For Mg (hcp), we look for the biaxial strain in the (10-10) plane that gives a mean nearest-neighbour distance of 3.149 Å within 0.001 Å. Each run is a calculation with PBEsol in the unnamed code. The setup permits calculations at 0, +1.5, +3 and +4.5 %, and no other values can be chosen.

A first calculation is made at 0 %. The result is 3.159 Å. An initial value above the target, obtained at the limit of the range, left settings on only one side to try. Next was +3 %: 3.139 Å.

A linear estimate from the last two runs places the target near +1.5 %. We therefore run at +1.5 %, the closest setting available, and obtain 3.149 Å. This agrees with the target of 3.149 Å within the tolerance, which concludes the search after three runs.